Calculations with PET-MAD-S 1.6 in UPET 0.3.1 were used to establish at which biaxial strain in the (001) plane the density of ZnSe (zinc blende) comes to 5.311 g/cm³, with a tolerance of 0.007 g/cm³. Calculations are available only at -1.5, -0.75, 0, +0.75 and +1.5 %.

The first run, at 0 %, gave 5.272 g/cm³. It is known that stretching a crystal usually lowers its density. Because the current value is too low, -0.75 % was chosen next, and it yielded 5.307 g/cm³. This lies within the tolerance, and the search was completed.